## Finding the pressure at which InNi2Sb (P2_1) attains a chosen density of states near the Fermi level

At what pressure does InNi2Sb (P2_1) reach a density of states near the Fermi level of 0.432 states/eV per atom, within 0.004 states/eV per atom? I addressed this with a series of PBEsol calculations in VASP 6.6.1. Calculations can be carried out only at the following settings: 0, 3, 6, 9 and 12 GPa.

I started the search at 0 GPa, which gave 0.495 states/eV per atom. Starting from an extreme setting gave a value that was too high. With every remaining setting on one side, 3 GPa was tried next, and the result was 0.446 states/eV per atom. The result approached the target but did not reach it. Going on to 9 GPa gave 0.419 states/eV per atom. A linear estimate from the last two runs places the target near 6.1 GPa. I therefore ran at 6 GPa, the closest setting available, and obtained 0.433 states/eV per atom. This is close enough to 0.432 states/eV per atom to fall within the tolerance, so no further runs were needed.